Our task is to find, among 11 crystals that contain gallium, a crystal whose density equals 6.339 g/cm³ within 0.060 g/cm³. Calculations with rev-vdW-DF2 in VASP 6.6.1 are carried out for one candidate at a time.

The mean atomic mass of each candidate is already known and is listed below.

\begin{tabular}{lr}
\hline
candidate & mean atomic mass (u) \\
\hline
GaBSbP (R3m) & 58.32 \\
Ga8Te3Se5 (P3m1) & 83.46 \\
GaGeSbTe4 (R3m) & 110.64 \\
Ga2SbF (P-6m2) & 70.05 \\
Ga3B3As2N4 (P-6m2) & 37.29 \\
Ga3InTe4 (P3m1) & 104.30 \\
Ga2InTeSe2 (Cm) & 89.97 \\
ScGaGeTe4 (R3m) & 99.67 \\
Ga2PN (P4/mmm) & 46.11 \\
Ga4B2P3N3 (P3m1) & 36.29 \\
KNaAlGaTe4 (I222) & 83.65 \\
\hline
\end{tabular}

Since earlier results for crystals that contain gallium show that a higher mean atomic mass mostly accompanies a higher density, we let the mean atomic mass guide the choice.

For Ga2PN, the first candidate, the density is found to be 5.630 g/cm³. The value lies below the target, which points to a crystal with a higher mean atomic mass. For Ga2SbF, with 70.05 u, the result is 4.668 g/cm³. The result for Ga2SbF has moved away from the target, contrary to the rule of thumb. Evidently the mean atomic mass is not all that determines the outcome. The search continues. As the result is too low, we proceed to GaGeSbTe4, whose mean atomic mass of 110.64 u is higher. The calculation gives 6.359 g/cm³. The result matches the target of 6.339 g/cm³ within the tolerance, so this is the crystal we were looking for.